### Searching films with (10-10) faces for a chosen ionisation energy

The aim is to find, among 12 films with (10-10) faces, one with an ionisation energy of 4.872 eV, within 0.200 eV. Candidates are calculated one after another with HSE06@PBE in GPAW. The structures come from an earlier relaxation with PBE.

Known values of the band gap, from earlier calculations, are listed for each candidate below.

| candidate | crystal structure | film | band gap (eV) |
|---|---|---|---|
| BN(10-10) | wurtzite | 8.9 Å | 5.211 |
| Pb3Te2Se(10-10) | P-3m1 | 3.9 Å | 0.589 |
| Rb2SnF6(10-10) | P-3m1 | 16.1 Å | 7.558 |
| SiO2(10-10) | R32 | 9.3 Å | 5.646 |
| ZnS(10-10) | P6_3mc | 6.7 Å | 3.281 |
| GaAs(10-10) | wurtzite | 10.6 Å | 1.419 |
| Na2LiF3(10-10) | P-3m1 | 5.5 Å | 7.814 |
| MgZn5O6(10-10) | P31m | 14.8 Å | 3.050 |
| MgO(10-10) | wurtzite | 8.6 Å | 4.382 |
| Si5PbC6(10-10) | P31m | 14.4 Å | 2.388 |
| ZnTe(10-10) | wurtzite | 11.3 Å | 2.396 |
| MgCd2Se3(10-10) | P6_3mc | 7.5 Å | 2.385 |

Previous results for films with (10-10) faces suggest a link: a larger band gap mostly comes with a higher ionisation energy. The choice of candidates follows this.

The first candidate is MgCd2Se3(10-10). Its ionisation energy comes out as 6.411 eV. The value lies above the target, so the next candidate needs a smaller band gap. Pb3Te2Se(10-10), with 0.589 eV, gives 4.529 eV. The last two results, on a straight line, point to a band gap of about 0.916 eV. Among those left, GaAs(10-10) is closest with 1.419 eV. Its result is 5.275 eV. Given the rule of the search and the results of three runs, the wanted band gap should be between 0.589 eV and 1.419 eV. No candidate that has not yet been tried has a value in that span, so the search ends without a match. The best result was 4.529 eV, for Pb3Te2Se(10-10).